This entry records a search for the biaxial strain in the (110) plane that brings the density of Sr3HfTiO7 (I4mm) to 5.944 g/cm³, with a tolerance of 0.020 g/cm³. Each run uses PET-OMAD-S in UPET. The settings open to calculation are limited to -2, -1, 0, +1 and +2 %.

The first run, at 0 %, gives 6.103 g/cm³. At this stage the result is too high. It is known that stretching a crystal usually lowers its density, so the search moved to +2 %, which gave 5.946 g/cm³. The result is within the tolerance, and no further runs are needed.